The task is to find the biaxial strain in the (0001) plane that gives CuAu2Ge3 (P-3m1) a volume per atom of 18.56 Å³, to within 0.03 Å³. The volume per atom is calculated with PBE in VASP 6.6.1. Only the settings -0.75, 0, +0.75 and +1.5 % can be computed.

The search starts at 0 %, where the value is 18.73 Å³. The value so far is too high. It is known that stretching a crystal usually gives it more volume. The next setting is therefore −0.75 %, on the side this points to. It gives 18.57 Å³. The tolerance is satisfied. The search therefore ends.